Using PBE in VASP 6.6.1, I searched for the pressure that gives In5Cu2 (I4/mmm) a mean nearest-neighbour distance of 2.958 Å, within 0.005 Å. My calculations cover 0, 2, 4, 6 and 8 GPa and nothing else.

Starting at 0 GPa, I get 2.973 Å. The last result was too high. Since pressure usually brings the atoms closer together, the target lies toward 4 GPa, and that run gave 2.927 Å. A linear estimate gives about 1.3 GPa. The nearest setting to that is 2 GPa, where the result is 2.957 Å. That is close enough to the target of 2.958 Å, and the search ends here.